We ask at which share of Sb replaced by As the mean nearest-neighbour distance of Sb2Se3 (Pnma) reaches 2.6941 Å, within 0.0100 Å, and answer with PET-OMat-S+D3(BJ) calculations in UPET. Here the calculation accepts only a few settings, namely 0, 37.5, 62.5, 75 and 100 %.

The first run, at 100 %, gives 2.4790 Å. Our first choice is the setting at one end of the range, and the result is too low. Only one side is left to search. We continue with 75 %, which gives 2.5214 Å. We are moving toward the target, but too slowly. A run further on, at 37.5 %, gives 2.5936 Å. The direction is right and the step too short, so we continue to 0 % and obtain 2.6924 Å. The result matches 2.6941 Å within the tolerance, which ends the search.